Target: a Young's modulus of 67.83 GPa, within 2.00 GPa, among 11 crystals that contain tellurium. Each candidate is calculated in turn using Stillinger-Weber in LAMMPS. For each candidate, the volume per atom from earlier calculations is as follows.

```
candidate,structure,volume per atom (Å³)
Zn4TeSe2S,Aem2,23.54
ZnCd6Te6Se,Cm,32.18
Zn10TeSe8S,Cm,23.10
CdTe,P3_121,32.06
Zn3Cd2HgTe6,P3m1,30.98
ZnCd2Hg2Te5,Imm2,32.66
CdHg5Te6,P31m,33.75
Cd4TeSe3,P3m1,29.16
Hg5Te3Se2,I-4m2,31.40
Zn8Te5Se2S,Pm,25.86
Zn2Hg3Te4Se,Imm2,30.35
```

For crystals that contain tellurium, earlier data link a larger volume per atom to a lower Young's modulus in most cases, and this steers the selection.

First comes Zn10TeSe8S. Its Young's modulus is 79.68 GPa. The last result is too high, so a crystal with a larger volume per atom comes next: Zn8Te5Se2S, at 25.86 Å³. It gives 81.20 GPa. Zn8Te5Se2S runs against the expected trend and moves away from the target. Other factors besides the volume per atom play a part. The search continues. As the value is above the target, Cd4TeSe3 is chosen next for its larger volume per atom of 29.16 Å³. It yields 68.29 GPa. Close enough to 67.83 GPa, so this crystal is the one looked for.